## Finding the biaxial strain in the (001) plane that gives BaHf2PbO6 (P4/mmm) a chosen mean nearest-neighbour distance

We want to find the biaxial strain in the (001) plane at which BaHf2PbO6 (P4/mmm) has a mean nearest-neighbour distance of 2.2423 Å, with a tolerance of 0.0020 Å. To do this, we run PBEsol calculations in VASP 6.6.1 at several settings. Runs were not possible at arbitrary settings. We could use -1.6, -0.8, 0, +0.8 and +1.6 % and no others.

At 0 %, the starting point, the calculation yields 2.2311 Å. The result so far is too low. Since stretching a crystal usually moves its atoms apart, the next setting should lie on the side that corrects this, so we ran +1.6 %, which gave 2.2414 Å. This result meets the target within the tolerance, so we stopped the search at this point.